### Target density for ScAuO2 (P6_3/mmc): a search over the biaxial strain in the (0001) plane

This section describes how I searched for the biaxial strain in the (0001) plane at which the density of ScAuO2 (P6_3/mmc) equals 8.57 g/cm³ within 0.03 g/cm³, with calculations at the PBEsol level in Quantum ESPRESSO 7.5. Only -1.5, 0, +1.5 and +3 % can be used as settings.

A first run at 0 % results in 8.39 g/cm³.
At this point the result was too low. It is known that stretching a crystal usually lowers its density, so the next run used -1.5 % and gave 8.57 g/cm³.
This falls within the tolerance, which ends the search after two runs.